Among 11 crystals that contain gallium, we look for one with a maximum zone-centre phonon frequency without LO shift of 441.95 cm⁻¹, within 10.00 cm⁻¹, calculating the maximum zone-centre phonon frequency without LO shift with PBEsol in CP2K for one candidate at a time.

Below, the candidates are listed together with their known mean atomic mass.

```
candidate,mean atomic mass (u)
AlGa2As3 (I-4m2),65.2
GaInBi2O6 (P-6m2),69.8
ScGa2InSe6 (P-3m1),77.3
AlGaSbAs (R3m),73.3
SrLiGaP2 (I-4m2),45.2
GaSbAsP (R3m),74.3
AlGa2P3 (I-4m2),43.2
Al3GaAs2P2 (Fmm2),45.3
AlGaS3 (R-3),38.6
LuGaO3 (R-3c),58.5
Al2GaInS6 (P-3m1),43.1
```

Earlier work on crystals that contain gallium shows that their mean atomic mass and maximum zone-centre phonon frequency without LO shift mostly move in opposite directions: a higher mean atomic mass tends to mean a lower maximum zone-centre phonon frequency without LO shift. This informs our choice.

The first candidate is Al2GaInS6, with a maximum zone-centre phonon frequency without LO shift of 482.77 cm⁻¹. Being above the target, this calls for a candidate with a higher mean atomic mass. Al3GaAs2P2, at 45.3 u, gives 415.93 cm⁻¹. Being below the target, this calls for a candidate with a lower mean atomic mass. AlGa2P3, at 43.2 u, gives 445.01 cm⁻¹. This meets the target of 441.95 cm⁻¹ within the tolerance, so the search ends with this crystal.